To find a minimum direct gap of 0.527 eV, within 0.060 eV, among 16 crystals of space group R3m, I ran PBE calculations in SIESTA for one candidate after another. The candidates and their known mean atomic masses are as follows.

| candidate | mean atomic mass (u) |
|---|---|
| HfSi4GeN8 | 33.97 |
| SnPbSeS | 109.24 |
| BaZnTeSe | 102.32 |
| Y2ScInN4 | 49.20 |
| SiSnC2 | 42.70 |
| Zn2Cd2Te3Se | 102.17 |
| Ge4SnTe4S | 95.17 |
| TiSi4C5 | 22.03 |
| GaB3As4 | 50.23 |
| V2MnCoAs2 | 60.93 |
| Ga3InP4 | 55.99 |
| Zn4CdS5 | 53.42 |
| MgSnO2 | 43.75 |
| Al2Ga2InAs5 | 68.28 |
| Si4GePbN8 | 36.02 |
| Si4Ge | 36.99 |

Among crystals of space group R3m, a higher mean atomic mass has generally gone together with a smaller minimum direct gap in earlier results. The selection here is guided accordingly.

The calculation for SnPbSeS, the first candidate, gives 0.181 eV.

The value is too low. Moving to a lower mean atomic mass, the next candidate was Ge4SnTe4S, with 95.17 u, and it gave 0.689 eV.

A linear estimate from the last two results points to a mean atomic mass near 99.66 u. The closest remaining candidate is Zn2Cd2Te3Se, at 102.17 u, which gives 0.564 eV.

That matches the target of 0.527 eV, so this crystal is the one looked for.